**Locating the share of In replaced by Al at which InAs (zinc blende) attains a given lattice parameter a**

We sought the share of In replaced by Al at which the lattice parameter a of InAs (zinc blende) reaches 5.829 Å to within 0.020 Å, using CHGNet 0.3.0 calculations in the chgnet package. Runs are available at 0, 25, 50, 75 and 100 % and at no other settings.

At 25 %, the initial run gave a value of 6.068 Å. As this exceeds the target and the direction of change was not yet known, we performed a further calculation at 50 %, which yielded 5.947 Å. From a linear estimate through the last two runs, the target should be reached at roughly 74 %. At 75 %, the closest accessible setting, the value was 5.835 Å. The search therefore converged at 75 %, with 5.835 Å, after three runs.